For CdFeO2 (P4/mmm), we look for the pressure at which the density equals 7.407 g/cm³ within 0.010 g/cm³. Each run uses PBEsol in VASP. Our calculations admit no settings other than 0, 1.5, 3 and 4.5 GPa.

We start the search at 0 GPa, which gives 7.242 g/cm³.

So far the value is too low. Given that pressure raises the density, the search turns to 1.5 GPa, where the calculation yields 7.325 g/cm³.

A straight line through the last two runs reaches the target at about 3.0 GPa. The nearest available setting is 3 GPa, and it gives 7.407 g/cm³.

Here the result reaches the target of 7.407 g/cm³ within the tolerance, and the search ends.